## Determination of the biaxial strain in the (110) plane that sets the volume per atom of Ba3Si4 (P4_2/mnm)

The task is to find the biaxial strain in the (110) plane at which the volume per atom of Ba3Si4 (P4_2/mnm) reaches 30.78 Å³, within 0.04 Å³. This is determined by calculations with PET-MAD-S 1.6+D3(BJ) in UPET. Settings other than -0.75, 0, +0.75 and +1.5 % cannot be run.

A first calculation at 0 % yields 30.15 Å³. The current result is too low. Since stretching a crystal usually gives it more volume, the next run uses +1.5 %, on the side this indicates. It gives 30.75 Å³. The deviation from the target is within the tolerance, which ends the search.